The aim here is to find the biaxial strain in the (100) plane that gives Al2GaIn3N6 (Cm) a volume per atom of 13.32 Å³, within 0.03 Å³. I ran the calculations with PBE in VASP 6.6.1. The settings are limited to -1, 0, +1 and +2 %, so any run has to use one of them.

I began with a run at 0 % and got 13.38 Å³. The current value is too high. Stretching a crystal usually gives it more volume, so I chose -1 % as the next setting. It gave 13.23 Å³. No setting met the tolerance. The target of 13.32 Å³ lies between the results for -1 % and 0 %, which are neighbouring settings, but neither result is close enough. The closer of the two is 0 %, at 13.38 Å³. A straight line between the two results reaches the target at about -0.4 %.